Which biaxial strain in the (0001) plane gives Li2AgAuSn2 (P-6m2) a density of 8.143 g/cm³? A result within 0.020 g/cm³ counts as a hit. Runs are made with LDA in GPAW 26.7.0. Settings in between cannot be run. The allowed settings are -2, -1, 0, +1 and +2 %.

We begin with 0 %. This gives 8.365 g/cm³.

The result so far is too high. We know that stretching a crystal usually lowers its density. So the next run uses +2 %. It gives 8.149 g/cm³.

The tolerance is met. The search took two runs in total.